### Crystals that contain oxygen screened for a target maximum zone-centre phonon frequency without LO shift

There are 10 crystals that contain oxygen to choose from. We look for one with a maximum zone-centre phonon frequency without LO shift of 796 cm⁻¹, within 20 cm⁻¹. The maximum zone-centre phonon frequency without LO shift is calculated with PBE in GPAW 26.7.0, one candidate at a time. We start from known values. The table shows the mean nearest-neighbour distance of each candidate, taken from earlier calculations.

| candidate | structure | mean nearest-neighbour distance (Å) |
|---|---|---|
| CeO2 | fluorite | 2.3686 |
| SnO2 | P4_2/mnm | 2.0844 |
| MoSO | half-Heusler | 2.3924 |
| TiPbSeO2 | P4/mmm | 2.2955 |
| CdO | rock salt | 2.3808 |
| TaO2F | P4/mmm | 1.9709 |
| HfGeO4 | Cmmm | 1.9613 |
| AlInO3 | R-3c | 1.9655 |
| InAgO2 | P6_3/mmc | 2.1260 |
| KIO4 | F-43m | 2.1098 |

For crystals that contain oxygen, earlier results link two properties. A larger mean nearest-neighbour distance mostly comes with a lower maximum zone-centre phonon frequency without LO shift. We pick candidates with this in mind. We begin with CdO, which gives 229 cm⁻¹. The result is below the target. The next candidate should have a smaller mean nearest-neighbour distance. We take HfGeO4, whose mean nearest-neighbour distance is 1.9613 Å. It gives 783 cm⁻¹. The target of 796 cm⁻¹ is met by HfGeO4, with 783 cm⁻¹. In total we made two runs.